Question: for which biaxial strain in the (001) plane is the density of CuAu3Sn4 (C2/m) equal to 10.408 g/cm³, within 0.008 g/cm³? I settle it with calculations at the SevenNet-0 level in SevenNet. The settings available to me are -2, -1, 0, +1 and +2 %, and nothing in between.

A first run at 0 % yields 10.345 g/cm³.

So far the value is too low. From physics, stretching a crystal usually lowers its density. I therefore continue with -1 %, and the result is 10.383 g/cm³.

The straight line through the last two runs crosses the target at about -1.7 %. I therefore calculate at -2 %, the nearest setting, which yields 10.422 g/cm³.

Between the neighbouring settings -2 % and -1 % the result passes the target of 10.408 g/cm³, but neither comes close enough. The nearest is -2 % at 10.422 g/cm³. Interpolating linearly, I estimate the target would be reached at about -1.6 %.

The following table gathers the runs in sequence, from the first to the last.

```json
[
  {"strain (%)": 0, "density (g/cm³)": 10.345},
  {"strain (%)": -1, "density (g/cm³)": 10.383},
  {"strain (%)": -2, "density (g/cm³)": 10.422}
]
```